Here the question is which of 13 crystals that contain magnesium has a bulk modulus of 79 GPa, within 5 GPa. To answer it, I calculate the bulk modulus with SevenNet-0 in SevenNet 0.13.0, one crystal at a time.

I start from the formation energy of each candidate, known from earlier calculations:

```
candidate                  formation energy (eV/atom)
MgHg2Te2S (Imm2)                                -0.46
MgGeO3 (Cm)                                     -1.97
MgIn2N2F2 (F-43m)                               -0.91
MgTaO3 (cubic perovskite)                       -2.23
Mg6ZnSn (P4/mmm)                                -0.07
Mg5CuO6 (Cm)                                    -2.29
Mg4TeSeS2 (R3m)                                 -1.21
MgZnCd2O4 (P4/mmm)                              -1.43
MgZnGa4O8 (F-43m)                               -1.99
Li2Mg2PN (R3m)                                  -0.61
CaMg3Se4 (Pm-3m)                                -1.38
MgGeO3 (R32)                                    -2.10
MgZn2CdS4 (Cm)                                  -0.90
```

Among crystals that contain magnesium, a higher formation energy mostly goes with a lower bulk modulus, as earlier results show. This tells me which candidate to try.

For MgGeO3 (R32), the first crystal I calculate, the result is 167 GPa. The result lies above the target. Next I take MgIn2N2F2, with a higher formation energy of -0.91 eV/atom, and obtain 79 GPa. This crystal meets the requirement, so no further candidates need to be checked.